Among 13 zinc vacancies, we look for a defect formation energy of 2.078 eV within 0.200 eV, running r2SCAN calculations in the unnamed code for one candidate at a time.

The candidates and their outward shifts of the neighbours, known from earlier calculations, appear in the table.

| candidate | crystal structure | defect | mean outward shift of neighbours (Å) |
|---|---|---|---|
| MgZn7O8 | Amm2 | Zn vacancy (site 2 of 4), cell of 31 atoms | 0.19 |
| Ti2ZnCdO6 | R3 | Zn vacancy, cell of 39 atoms | 0.15 |
| Mg2ZnO3 | P-3m1 | Zn vacancy, cell of 23 atoms | 0.08 |
| MgZn6Te2Se5 | R3m | Zn vacancy (site 2 of 6), cell of 41 atoms | -0.22 |
| RbZnF3 | cubic perovskite | Zn vacancy, cell of 34 atoms | 0.27 |
| Zn2CdSe3 | P6_3mc | Zn vacancy (site 2 of 2), cell of 47 atoms | -0.04 |
| MgZnSn2O6 | R3 | Zn vacancy, cell of 39 atoms | 0.18 |
| ZnCuAgPt | Pmm2 | Zn vacancy, cell of 31 atoms | -0.03 |
| TiZnO3 | R-3 | Zn vacancy, cell of 39 atoms | 0.12 |
| MgZn2O3 | P6_3mc | Zn vacancy (site 1 of 2), cell of 47 atoms | 0.19 |
| Mg2Zn5O7 | R3m | Zn vacancy (site 3 of 5), cell of 41 atoms | 0.22 |
| Zn3Cd2Te2S3 | R3m | Zn vacancy (site 2 of 3), cell of 29 atoms | 0.15 |
| ZnCdTe2 | Cm | Zn vacancy (site 1 of 2), cell of 31 atoms | -0.12 |

The choice follows a trend from earlier results for zinc vacancies: where the outward shift of the neighbours is larger, the defect formation energy is mostly higher. We start with the Zn vacancy in MgZn2O3, which gives 6.169 eV. Too high. We therefore turn to the Zn vacancy in ZnCdTe2, whose outward shift of the neighbours is smaller at -0.12 Å, and obtain 2.723 eV. A linear estimate from the last two results suggests an outward shift of the neighbours of roughly -0.18 Å. The closest remaining candidate is the Zn vacancy in MgZn6Te2Se5, with -0.22 Å, whose calculation yielded 2.103 eV. This crystal meets the criterion, and the search closes.